The target is an ionisation energy of 3.76 eV ± 0.07 eV. Among 10 films that contain aluminium, candidates are calculated one by one using PBE (SIESTA 5.4.2). All structures had been relaxed with PBEsol prior to these calculations. Previously calculated band gaps for all candidates are as follows.

```
candidate          crystal structure                    film  band gap (eV)
AlCuTe2(11-20)                  P3m1                   8.5 Å            1.0
LaAlH6(11-20)                   R-3m                  12.9 Å            2.3
ScAl2Ga3N6(10-10)               P31m                   4.8 Å            1.8
AlAuO2(11-20)                   R-3m                   7.2 Å            0.7
Li2AlCuAs2(11-20)                R3m                   8.3 Å            0.5
Al2InN3(10-10)                     –  8 Å, In at the surface            0.6
YAlInN3(11-20)                  P3m1                   8.1 Å            0.9
Al2Ga3As2P3(100)                Imm2                   3.9 Å            1.9
AlIn4As2P3(11-20)                R3m                   4.2 Å            1.9
Al2Ga2GeO8(001)                 C2/m                  15.2 Å            1.4
```

Earlier results for films that contain aluminium show that a larger band gap mostly accompanies a higher ionisation energy. This trend guides the choice of candidates. Initial candidate: Al2Ga2GeO8(001), with 6.65 eV. Since the result is too high, the next candidate has a smaller band gap. Li2AlCuAs2(11-20), with 0.5 eV, gives 3.78 eV. With this result, the crystal matching the target of 3.76 eV is found.